## Matching a wanted Young's modulus within crystals of the Cu3Au type that contain palladium

PET-MAD-S 1.6 calculations in UPET, one candidate at a time, are used to find which of 10 crystals of the Cu3Au type that contain palladium has a Young's modulus of 81.13 GPa to within 3.00 GPa. The candidates and their mean nearest-neighbour distances, as found in earlier calculations, are as follows.

```
candidate  mean nearest-neighbour distance (Å)
ScPd3                                   2.8100
Cu3Pd                                   2.5954
AgPd3                                   2.8000
Pd3Sn                                   2.8316
Cd3Pd                                   2.9762
Ag3Pd                                   2.8712
LuPd3                                   2.8651
LaPd3                                   2.9684
Au3Pd                                   2.8907
AuPd3                                   2.8075
```

For crystals of the Cu3Au type that contain palladium, earlier results link mean nearest-neighbour distance and Young's modulus: where the mean nearest-neighbour distance is larger, the Young's modulus is mostly lower. This sets the order of the search.

1. The search starts at Cd3Pd, which gives a Young's modulus of 65.07 GPa.
2. Below target. Next is Au3Pd, with a smaller mean nearest-neighbour distance of 2.8907 Å: 79.99 GPa.

That is within the tolerance around the target of 81.13 GPa, so this crystal is the answer. The search took two runs.